**Screening crystals that contain niobium for a target Young's modulus**

We sought, among 8 crystals that contain niobium, a crystal with a Young's modulus of 338 GPa to within 9 GPa. Candidates were calculated one after another with PET-MAD-S 1.6 using UPET 0.3.1. The following table gives the formation energy of the candidates, taken from earlier calculations.

| candidate | structure | formation energy (eV/atom) |
|---|---|---|
| Ta2NbN3 | Imm2 | −1.36 |
| Nb6AlGa | P-4m2 | −0.24 |
| ZrHfNb2N4 | P-6m2 | −1.65 |
| Zr2Nb3N5 | R-3m | −1.46 |
| TaNbPN | P1 | −0.85 |
| NbW2Ge6 | C222 | 0.00 |
| Nb2W3 | C2/m | −0.04 |
| TiNbSi4 | Pmma | −0.51 |

Among crystals that contain niobium, a higher formation energy has mostly been found together with a lower Young's modulus in earlier results, and the selection of candidates was guided accordingly.

We began with TiNbSi4, for which the Young's modulus is 232 GPa. Since the result is too low, Ta2NbN3, whose formation energy is lower at −1.36 eV/atom, was calculated next, giving 513 GPa. Fitting a straight line to the last two points, the target corresponds to a formation energy near −0.83 eV/atom. TaNbPN, at −0.85 eV/atom, is the nearest candidate left and yields 332 GPa. This agrees with the target of 338 GPa within the tolerance, so this crystal is the one sought, identified after three runs.